**Search over pressure for a chosen lattice parameter a of Ti3SbO2 (P-3m1)**

For Ti3SbO2 (P-3m1), the pressure that gives a lattice parameter a of 3.11 Å, within 0.01 Å, is sought with SOGGA11 calculations in VASP. The search is limited to runs at 0, 3, 6, 9 and 12 GPa.

A first calculation at 9 GPa yields 3.07 Å.

So far the result is too low, and pressure usually shortens the lattice parameters. The search therefore moves to 6 GPa: 3.09 Å.

On a straight line through the last two points, the target lies at about 3.0 GPa. A run at the nearest setting, 3 GPa, gives 3.11 Å.

This is within tolerance of the target, 3.11 Å, and the search ends after three runs.